# Screening crystals that contain ruthenium for a chosen degree of spin polarisation near the Fermi level

Target: a degree of spin polarisation near the Fermi level of 62 % (tolerance 3 %) among 12 crystals that contain ruthenium. I run r2SCAN+rVV10 in VASP on one candidate after another. Structure relaxation was done earlier, with r2SCAN.

The mean atomic mass is already known for every candidate:

```
candidate,structure,mean atomic mass (u)
CoRu7,P-6m2,96
BaSrRu2O6,P4/mmm,52
Sr2NbRuO6,I4/m,47
Sr2ZrRuO6,I4/m,46
Co3NiRu,R3m,67
SrCaRu2O6,Imm2,43
V2IrRuO6,R3,49
Ru3Pb2Se2,R-3m,125
Sr2RuSnO6,P4/mmm,49
TaRuPb2O6,P4/mmm,79
ZrRuPb2O6,P4/mmm,70
Sr2TiRuO6,I4/m,42
```

Among crystals that contain ruthenium, a higher mean atomic mass has mostly gone with a lower degree of spin polarisation near the Fermi level in earlier results, so I let the mean atomic mass guide my choice.

1. I begin with Co3NiRu and get 30 %.
2. That is below the target. I move to a lower mean atomic mass and take Sr2TiRuO6 (42 u), which gives 100 %.
3. The linear estimate from the last two results is a mean atomic mass of roughly 56 u. The closest remaining candidate is BaSrRu2O6, at 52 u. Result: 61 %.

This is the crystal sought. Search finished after three runs.